Which of these 10 crystals that contain sodium has a Fermi velocity of 2.66 ×10⁵ m/s, within 0.20 ×10⁵ m/s? We calculate the Fermi velocity with r2SCAN in VASP, one candidate at a time. The crystal structures were relaxed beforehand with a different method, PBEsol.

The mean atomic mass of all candidates is known beforehand and is given in the table.

```
candidate  structure  mean atomic mass (u)
NaWO2           R-3m                    60
NaTiBrN          R3m                    41
NaTiO2          R-3m                    26
NaNiO2          R-3m                    28
NaTiIN           R3m                    53
NaS        CsCl type                    28
NaS        rock salt                    28
NaGaTeSe        P4mm                    75
NaCd            Pmmn                    68
Na3In         I4/mmm                    46
```

Earlier results for crystals that contain sodium show that those with a higher mean atomic mass mostly have a higher Fermi velocity. We use this to guide the choice.

Our first calculation is for NaWO2, with a result of 7.43 ×10⁵ m/s.

Since we are above the target, we move to a lower mean atomic mass. The candidate is NaNiO2 (28 u), and it gives 1.50 ×10⁵ m/s.

We fell short, so next comes NaTiBrN, whose mean atomic mass of 41 u is higher. Its result is 2.53 ×10⁵ m/s.

This result agrees with 2.66 ×10⁵ m/s within the tolerance, and the search ends with this crystal after three runs.